### Search for a target minimum direct gap among crystals of three elements

The minimum direct gap of 14 crystals of three elements is calculated one candidate at a time, with mBJ in VASP 6.6.1, until one comes within 0.200 eV of 1.056 eV. These calculations used structures relaxed in advance with PBEsol.

The mean atomic mass of each candidate is already known and is listed below.

| candidate | mean atomic mass (u) |
|---|---|
| Hf3Ge3N8 (Pm) | 61.82 |
| Li2Sn2O5 (Ccc2) | 36.81 |
| CdPbS2 (P3m1) | 95.93 |
| YAlO3 (R-3) | 32.78 |
| ZnCdF4 (Cmmm) | 42.30 |
| Al3GaSb4 (P3m1) | 79.71 |
| ZrSi2O6 (C222) | 27.04 |
| HgZnTe2 (P3m1) | 130.29 |
| ScAlN2 (R3m) | 24.99 |
| YTaO4 (P-4m2) | 55.64 |
| MgTiO3 (R-3) | 24.03 |
| Sn2P2O7 (P2_1/c) | 37.40 |
| HfGeO4 (Cmmm) | 52.52 |
| LaAlO3 (R-3c) | 42.78 |

Among crystals of three elements, earlier calculations indicate that those with a higher mean atomic mass generally have a smaller minimum direct gap, and the selection was made on this basis.

Starting with HfGeO4, the calculated value is 3.501 eV. Since the result is too high, CdPbS2 is chosen next for its higher mean atomic mass of 95.93 u. Its calculated value is 2.704 eV. The value exceeds the target. The next candidate therefore has a higher mean atomic mass: HgZnTe2, at 130.29 u, which gives 0.944 eV. As the result lies within the tolerance, the search ended with this crystal.